We want the biaxial strain in the (001) plane at which Sr2ZrO4 (I4/mmm) has a volume per atom of 15.866 Å³, to within 0.030 Å³, and we find it with r2SCAN calculations in VASP 6.6.1. The possible settings are 0, +0.8, +1.6 and +2.4 %. Runs at other values are not an option.

To begin with, a run at 0 % gives 15.519 Å³.

Physics gives a clear hint here, since stretching a crystal usually gives it more volume. As the value so far is too low, the next step is +0.8 %, which yields 15.692 Å³.

A straight line through the last two runs reaches the target at about +1.60 %. The nearest available setting is +1.6 %, which gives 15.866 Å³.

That is close enough, and the search ends.